Selecting a crystal with a target maximum zone-centre phonon frequency without LO shift from crystals of space group C222

The question addressed here is which of 13 crystals of space group C222 has a maximum zone-centre phonon frequency without LO shift of 124 cm⁻¹, within 20 cm⁻¹. The maximum zone-centre phonon frequency without LO shift is calculated with SevenNet-l3i5 in SevenNet 0.13.0 for one candidate at a time.

For each of the candidates, the bulk modulus is known from previous calculations, as summarised in the table that follows.

| candidate | bulk modulus (GPa) |
|---|---|
| CoCuSn8 | 53 |
| Ta3Si2Ge4 | 156 |
| NiCuSn8 | 50 |
| Ti3WO8 | 161 |
| W2MoSi6 | 209 |
| HfTa2Ge6 | 131 |
| TiCr2Ge6 | 119 |
| Hf3NbO8 | 180 |
| ZrHfNb2O8 | 169 |
| Ta2NbSi6 | 180 |
| NbSi4Ge6Sn | 66 |
| ZrTi2NbO8 | 163 |
| NiPdSn8 | 53 |

Previous results for crystals of space group C222 suggest a common trend: where the bulk modulus is higher, the maximum zone-centre phonon frequency without LO shift is mostly higher as well, and the search draws on this.

The first crystal calculated is ZrTi2NbO8, which gives 740 cm⁻¹. With the value too high, the next choice is NiCuSn8, which has a lower bulk modulus of 50 GPa and gives 134 cm⁻¹. It follows that this is the crystal being looked for, found after two runs.